Which biaxial strain in the (010) plane brings the mean nearest-neighbour distance of MnSnN2 (C2/m) to 2.2787 Å, within 0.0010 Å? The answer is sought with PBE in VASP. Calculations are available only at the following settings: 0, +0.8, +1.6 and +2.4 %.

A first calculation at 0 % yields 2.2572 Å. The value so far is too low. Since stretching a crystal usually moves its atoms apart, the next run moves to +1.6 %, which gives 2.2784 Å. With this value inside the tolerance, no further runs are needed.